### Finding a crystal with the wanted refractive index among crystals that contain tin

I was looking for one among 12 crystals that contain tin with a refractive index of 1.732, to within 0.020. Each candidate was calculated in turn in the unnamed plane-wave code using PBE.

I started from the band gap values that earlier calculations had produced for the candidates:

| candidate | structure | band gap (eV) |
|---|---|---|
| CaSnB2O6 | R-3 | 3.7 |
| SnSiO4 | I-4 | 3.2 |
| SnO2 | C222_1 | 2.1 |
| SnPbO3 | cubic perovskite | 1.0 |
| KSn2Cl5 | I4/mcm | 3.0 |
| Na2SnCl6 | Fm-3m | 2.3 |
| Rb2SnBr6 | Fm-3m | 1.3 |
| Rb2SnBr3Cl3 | Fmm2 | 1.7 |
| Li2SnF6 | P-31m | 5.1 |
| CdSnF6 | R-3 | 3.9 |
| Mg2SnO4 | spinel | 1.9 |
| Rb2SnBrCl5 | I4mm | 2.2 |

Among crystals that contain tin, earlier results showed band gap and refractive index mostly moving in opposite directions: a larger band gap usually meant a lower refractive index. This guided the choice.

1. First I calculated CdSnF6. Its refractive index was 1.498.
2. The result fell short, so the next pick was SnSiO4, which has a smaller band gap (3.2 eV). That gave 1.621.
3. A straight line through the last two results put the target at a band gap of about 2.6 eV. Of the crystals left, Na2SnCl6 came nearest (2.3 eV), and it gave 1.687.
4. A linear estimate from the previous two results put the target at a band gap near 1.7 eV. Next was Rb2SnBr3Cl3, whose band gap of 1.7 eV was the closest left, and it came out at 1.726.

With this crystal inside the tolerance, the search was complete after four runs.